The target is a band gap of 0.999 eV, with a tolerance of 0.100 eV. We compute candidates from 11 crystals of space group Immm one after the other, using HSE06 in VASP 6.6.1. The crystal structures stem from an earlier relaxation with r2SCAN. The mean atomic mass is already known for every candidate. The table lists it:

\begin{tabular}{lr}
\hline
candidate & mean atomic mass (u) \\
\hline
Hf3AlN2 & 98 \\
Ca5Se4S & 55 \\
Hf3BN2 & 96 \\
HfSi3O8 & 33 \\
Y2ScN3 & 44 \\
Ba2PdO3 & 72 \\
InTe & 121 \\
YSc2In2N5 & 48 \\
Sr2PdO3 & 55 \\
Ca2PdO3 & 39 \\
WSi3O8 & 33 \\
\hline
\end{tabular}

Among crystals of space group Immm, a higher mean atomic mass has mostly gone together with a smaller band gap in earlier results, and the search makes use of this. Candidate one is WSi3O8, which yields 1.379 eV. Too high. Next comes Y2ScN3, with a higher mean atomic mass of 44 u. We obtain 1.043 eV. The value meets the target of 0.999 eV within the tolerance, so this crystal is the one we want.